Here we search for the biaxial strain in the (0001) plane that brings the in-plane stress of ZnPbNCl (P3m1) to -2.974 GPa within 0.300 GPa, using rev-vdW-DF2 in Quantum ESPRESSO. Keep in mind that runs are possible only at -3, -1.5, +1.5 and +3 %.

We begin with +1.5 %, which gives 1.219 GPa.

The value so far is too high. Since more stretching needs more tensile stress, the next run uses -1.5 %, which gives -1.457 GPa.

A linear estimate from the last two runs puts the target near -3.2 %. We run at -3 %, the closest available setting, and get -3.123 GPa.

Since this lies within the tolerance, we stop here.